Finding the right formation energy among crystals of space group Fm-3m

Using VASP 6.6.1 with PBEsol, we calculate the formation energy of 12 crystals of space group Fm-3m one at a time until one comes within 0.10 eV/atom of −2.68 eV/atom. The table below summarizes what earlier calculations give for the volume per atom of each candidate.

```
candidate,volume per atom (Å³)
K2CrF6,15.07
Au3Si,16.75
Sr2TiReO6,12.07
K2NbVO6,11.71
Cs2ScInH6,18.36
Ti3W,15.89
Sr2TiNbO6,12.40
Na3In,28.65
Nb3V,16.40
Cs3GaCl6,33.84
KLaTi2O6,11.74
KNa2AlF6,15.06
```

The choice is guided by earlier results for crystals of space group Fm-3m: those whose volume per atom is larger mostly have a formation energy that is higher.

First up is Na3In, which gives −0.04 eV/atom. That is too high, so we turn to a crystal with a smaller volume per atom: Ti3W, whose volume per atom is 15.89 Å³. It gives 0.05 eV/atom. Here the trend fails: Ti3W lands further from the target, so factors other than the volume per atom must play a part. The search goes on. With the result above the target, we try KLaTi2O6, whose volume per atom of 11.74 Å³ is smaller. Its result is −3.13 eV/atom. A linear estimate from the last two results points to a volume per atom near 12.33 Å³. The nearest remaining candidate is Sr2TiNbO6, at 12.40 Å³, which yields −3.15 eV/atom. This moves away from the target despite the rule of thumb, a reminder that the volume per atom is only a rough guide. We continue with Sr2TiNbO6 set aside. With the result below the target, we try KNa2AlF6, whose volume per atom of 15.06 Å³ is larger. Its result is −3.01 eV/atom. Since the result is below the target, the next candidate should have a larger volume per atom. We pick K2CrF6 (15.07 Å³), which gives −2.74 eV/atom. That settles it: this is the crystal the search set out to find.